**The ionisation energy of films with (110) faces that contain silicon and the choice of a candidate**

Here the task is to find, among 9 films with (110) faces that contain silicon, a crystal with an ionisation energy of 4.765 eV, within 0.100 eV. The ionisation energy is calculated in GPAW with PBEsol, candidate by candidate. Earlier calculations give the band gap of each candidate, as listed below.

```
candidate     crystal structure                    film  band gap (eV)
Si(110)                 diamond         7.7 Å, H-capped           1.10
Y2Si2O7(110)               C2/m                  10.7 Å           4.28
Cs2SiF6(110)              Fm-3m                  12.5 Å           6.56
Si3GeC2(110)             C222_1                  13.6 Å           0.52
Mg2Si(110)         antifluorite                   8.9 Å           0.52
MgSiAs2(110)              I-42d                  10.5 Å           0.90
MgSiP2(110)               I-42d                   4.1 Å           1.29
SiO2(110)                     –  11 Å, O at the surface           3.79
SnSiO4(110)              C222_1                   5.1 Å           2.69
```

Previous results for films with (110) faces that contain silicon show band gap and ionisation energy rising mostly together, those with a larger band gap having a higher ionisation energy. This guides the selection. The calculation for the first candidate, MgSiP2(110), yields 5.639 eV. To bring the value down, a crystal with a smaller band gap is needed. Si3GeC2(110), with 0.52 eV, gives 4.771 eV. It is thus the crystal that was looked for.